Calculations with PBEsol, run in VASP, were set up to find the thickness of a film with (11-20) faces at which the electron affinity of Mg3ZnS4 (P-6m2) reached 3.414 eV, give or take 0.009 eV. Only a fixed set of settings was available for the simulations: 4.2, 6.3, 8.4 and 10.6 Å.

The search began at 4.2 Å, which gave 3.337 eV.

An extreme setting opened the search and produced a value below the target. The next step therefore went the only way left, to 8.4 Å, where the result was 3.492 eV.

The target was bracketed by 4.2 Å and 8.4 Å. A run at 6.3 Å, in between, gave 3.418 eV.

That settled it. The result lay within the tolerance, and three runs had been enough.